**Finding the strain along [010] under uniaxial stress that gives TaNbV2O10 (Pm) a chosen band gap**

Let me now determine at which strain along [010] under uniaxial stress the band gap of TaNbV2O10 (Pm) equals 1.606 eV to within 0.010 eV. I calculate it with revPBE, running SIESTA 5.4.2. These values rest on structures that had already been relaxed, using PBE rather than the present method. I can only run the calculation at -2, -1, 0, +1 and +2 %, so I will restrict the search to these settings.

At +1 % I obtain 1.441 eV.

This falls short of the target. To see which way the value moves, I add a run at 0 % and get 1.490 eV.

The linear estimate from the last two runs is about −2.4 %. The nearest setting I can use is −2 %, and there I obtain 1.599 eV.

The result lies within the tolerance of the target, so I am done after three runs.

The table below lists all the runs I have just described, in the order in which I made them.

```
strain (%)  band gap (eV)
1                   1.441
0                   1.490
−2                  1.599
```